For Se2C (Pa-3), the volume per atom should come to 25.85 Å³, within 0.40 Å³, and the task is to find the pressure that does this. Calculations are made with r2SCAN+rVV10 in the unnamed plane-wave code. For reference, the settings that can be run are 0, 1.5, 3 and 6 GPa. Values in between cannot be computed directly.

Starting at 6 GPa, the calculation gives 21.89 Å³. The value so far is too low. Since pressure lowers the volume per atom, the next run moves to 3 GPa, which gives 24.10 Å³. A linear estimate from the last two points puts the target near 0.6 GPa. I run at 0 GPa, the closest setting, and get 29.35 Å³. Linearly, the last two runs point to about 2.0 GPa. The run at 1.5 GPa, as close as the settings allow, gives 25.92 Å³. That is close enough to the target of 25.85 Å³, and the search stops after four runs.